A crystal with a given density of states near the Fermi level among crystals that contain titanium

Among 8 crystals that contain titanium, one with a density of states near the Fermi level of 0.379 states/eV per atom (tolerance 0.020 states/eV per atom) is sought. Each candidate is calculated in turn with PBE in VASP. Volume per atom for each candidate, from earlier calculations:

| candidate | structure | volume per atom (Å³) |
|---|---|---|
| TiAlNiRu | P4mm | 13.6 |
| TiPtGe2 | Pmc2_1 | 17.0 |
| Ti3TlC | Pm-3m | 15.5 |
| ZrTiNb2Si4 | Pmm2 | 16.2 |
| TiAl3N4 | P-43m | 11.1 |
| Ti3CoPd2Ge3 | Amm2 | 15.2 |
| TiSnAs2S2 | Imm2 | 20.4 |
| ZrHf2TiN4 | Cmmm | 11.3 |

In earlier results for crystals that contain titanium, volumes per atom and densities of states near the Fermi level mostly rise together, a larger volume per atom going with a higher density of states near the Fermi level. This guides the choice.

Start with TiPtGe2: 0.599 states/eV per atom. The result is too high. TiAlNiRu, with the smaller volume per atom of 13.6 Å³, follows and gives 0.391 states/eV per atom. This crystal is therefore the answer, found after two runs.